Calculations with PBE in GPAW 26.7.0 are used to find the biaxial strain in the (001) plane that brings the volume per atom of Si2GeSnO8 (P2/m) to 9.341 Å³, within 0.020 Å³. Calculations are available only at the following settings: -2.4, -1.2, 0, +1.2 and +2.4 %.

At 0 %, the first run yields 9.554 Å³. Because stretching a crystal usually gives it more volume and the value so far is too high, −1.2 % is the setting to try next. It gives 9.445 Å³.

Drawing a straight line through the last two results puts the target near −2.3 %. At −2.4 %, the nearest setting, the value is 9.332 Å³. The result meets the target of 9.341 Å³ within the tolerance, so no further run is needed. The search took three runs.